Search over 14 crystals of three elements for a maximum zone-centre phonon frequency without LO shift of 355.05 cm⁻¹, within 20.00 cm⁻¹. Method: PBEsol. Program: VASP 6.6.1. One candidate per run.

The table below gives the volume per atom of every candidate. These values come from earlier calculations.

```
candidate             volume per atom (Å³)
Al5Sb4As (I-4)                        27.9
MnNiF4 (Cmmm)                         11.8
KYSe2 (R-3m)                          28.1
Si4GeSn (I-4m2)                       22.6
In4Sb3N (P-4m2)                       28.7
KClO3 (R3m)                           16.2
LaZrN2 (R-3m)                         14.2
Ca3SnSe (Pm-3m)                       31.4
GaIn3P4 (P-4m2)                       24.0
VCoSi (half-Heusler)                  12.9
Hg3Te2Se (P3m1)                       32.7
Ga2SbAs3 (P3m1)                       26.0
InAlSb2 (P-4m2)                       31.8
ZrNbC (R3m)                           15.2
```

For crystals of three elements, earlier results indicate that the maximum zone-centre phonon frequency without LO shift is mostly lower where the volume per atom is larger. The search uses this to decide which candidate to try.

The first candidate is LaZrN2. Its maximum zone-centre phonon frequency without LO shift is 534.11 cm⁻¹. That is too high. So the next candidate has a larger volume per atom: Si4GeSn, with 22.6 Å³. It gives 461.73 cm⁻¹. Too high. Next is a crystal with a larger volume per atom, Ga2SbAs3 at 26.0 Å³. Result: 269.04 cm⁻¹. By a straight line through the two latest results, the target lies near a volume per atom of 24.5 Å³. GaIn3P4 is closest among the rest, at 24.0 Å³, and gives 342.25 cm⁻¹. That matches 355.05 cm⁻¹. Search done after four runs.